The question is which of 9 crystals that contain tantalum has a formation energy of -0.282 eV/atom, within 0.050 eV/atom. The formation energy is calculated for one candidate at a time with PBEsol in VASP. The candidates and their known mean atomic masses are listed below.

```
candidate          mean atomic mass (u)
TaNb3VN5 (Cm)                      58.1
TaW2Mo (C2/m)                     161.1
TiTa2NbN4 (P3m1)                   69.8
TaNbW2 (P4mm)                     160.4
TaNbVCN2 (Pm)                      60.8
Ta2Co (I4/mcm)                    140.3
ZrTaNb2W2 (Pmma)                  137.6
Ta2Mo3C5 (P-6m2)                   71.0
Ta4Co7Ge6 (Im-3m)                  92.5
```

Among crystals that contain tantalum, a higher mean atomic mass mostly goes with a higher formation energy. This rule comes from earlier results. It is used to pick the next candidate.

1. For Ta4Co7Ge6, the first candidate, the formation energy is -0.358 eV/atom.
2. This is below the target. The next candidate should have a higher mean atomic mass. The choice is Ta2Co (140.3 u), which gives -0.267 eV/atom.

This crystal is the one that was looked for.